YbMg2Bi2 (P-3m1): biaxial strain in the (0001) plane required for a target in-plane stress

Calculations with SevenNet-0 in SevenNet serve to find the biaxial strain in the (0001) plane at which the in-plane stress of YbMg2Bi2 (P-3m1) equals −0.5 GPa within 0.1 GPa. Calculations are available only at -2.4, -1.2, +1.2 and +2.4 %.

A first calculation at −2.4 % gives −1.0 GPa. It is known that more stretching needs more tensile stress. As the current value is too low, the next run uses +1.2 % and gives 0.4 GPa. By a linear estimate from the last two runs, the target lies at about −1.1 %. The nearest setting, −1.2 %, yields −0.5 GPa. With this value inside the tolerance, no further runs are needed.

The runs described above are listed below in the order in which they were made.

```
strain (%)  in-plane stress (GPa)
−2.4                         −1.0
1.2                           0.4
−1.2                         −0.5
```